### ZrHfO4 (Pmmn): finding the pressure that gives a target lattice parameter a

This section finds the pressure that gives ZrHfO4 (Pmmn) a lattice parameter a of 3.5433 Å, within 0.0010 Å. All runs used PET-OMAD-S+D3(BJ) as implemented in UPET 0.3.1. Only 0, 1.5, 3 and 4.5 GPa are available as settings for the runs.

At 3 GPa, the result is 3.5366 Å. It is known that pressure usually shortens the lattice parameters. The result so far was too low, so the next setting was 1.5 GPa. This gave 3.5434 Å. The result is close enough to 3.5433 Å, so no further runs were needed.